# Locating a prescribed formation energy among crystals of four elements

This section reports on a search among 14 crystals of four elements for one with a formation energy of -1.165 eV/atom, with a tolerance of 0.090 eV/atom. Each candidate is calculated in turn with r2SCAN in the unnamed code. For each candidate, the volume per atom has been determined in earlier calculations. These values are as follows.

```
candidate     structure  volume per atom (Å³)
Mg2GaAgTe4        I-42m                32.260
ZrTiWN3            P3m1                10.492
Ga5InAs3P3         P31m                22.325
Zn3Be3Te4Se2         P1                23.614
WMoSiC             Pmm2                12.880
MgZnSnO3           P3m1                14.841
BaZr2SnO6          Pmm2                14.763
MgZn3Cd2O6         P31m                13.170
PtPb3Te2Se2          Pm                30.740
Ti4PdPt3Si8          Pm                15.633
Be4CdSe2S3          R3m                17.499
MgHfIn2O6         P-3m1                12.669
In4CdSb4S           R3m                33.398
GaIn4Sb2P3         Imm2                28.078
```

The choice among the candidates draws on earlier results for crystals of four elements, in which those with a larger volume per atom mostly also have a higher formation energy.

1. The first candidate is Mg2GaAgTe4, whose formation energy comes out as -0.687 eV/atom.
2. The last result is too high, so a crystal with a smaller volume per atom was taken next: GaIn4Sb2P3, with a volume per atom of 28.078 Å³. It gave -0.278 eV/atom.
3. The outcome for GaIn4Sb2P3 departs from the rule of thumb, as it moved away from the target. This shows that volume per atom alone does not decide the matter. The search goes on. Because the result is too high, a candidate with a smaller volume per atom followed, namely Ga5InAs3P3 with 22.325 Å³. The calculated value is -0.439 eV/atom.
4. The result lies above the target. Accordingly, Ti4PdPt3Si8 was selected, whose volume per atom of 15.633 Å³ is smaller. Its calculation yielded -0.494 eV/atom.
5. As the value is too high, the search moved to a smaller volume per atom, taking ZrTiWN3 (10.492 Å³). The outcome was -1.228 eV/atom.

As this agrees with the target of -1.165 eV/atom, the crystal in question is the one sought, found after five runs.